There are 9 crystals of four elements to choose from, and the goal is a volume per atom of 11.5 Å³ within 0.4 Å³. Candidates are calculated in turn with PBEsol in VASP 6.6.1. Every candidate has a known mean atomic mass, shown in the following table.

```
candidate  structure  mean atomic mass (u)
CeCuPbO4        I4mm                 67.84
V3Mn3SnPb      P-6m2                 80.44
MnFeNiPd        Pmm2                 68.97
Bi2IBrO2      Pmn2_1                109.46
MgZnCu2O4         Pm                 35.10
Y2FeCo3B4       C222                 45.37
PtRuSiGe          Pm                 99.22
LaYTe2O2        Aea2                 85.84
GaBAsP          P3m1                 46.61
```

Among crystals of four elements, a higher mean atomic mass has mostly gone with a larger volume per atom in earlier results, so the next candidate is chosen accordingly.

First up is MnFeNiPd. Its volume per atom comes out at 12.5 Å³. The last result lies above the target. Going to a lower mean atomic mass, the choice is CeCuPbO4 with 67.84 u, giving 14.1 Å³. CeCuPbO4 broke the rule of thumb and moved the result away from the target, so more than the mean atomic mass is involved. The search continues. To bring the value down, the next candidate has a lower mean atomic mass: GaBAsP (46.61 u). The result is 16.7 Å³. The value for GaBAsP went away from the target despite its mean atomic mass, so that property alone does not settle it. The search goes on from here. To bring the value down, the next candidate has a lower mean atomic mass: MgZnCu2O4 (35.10 u). The result is 11.5 Å³. That matches the target within the tolerance, so the search stops with this crystal.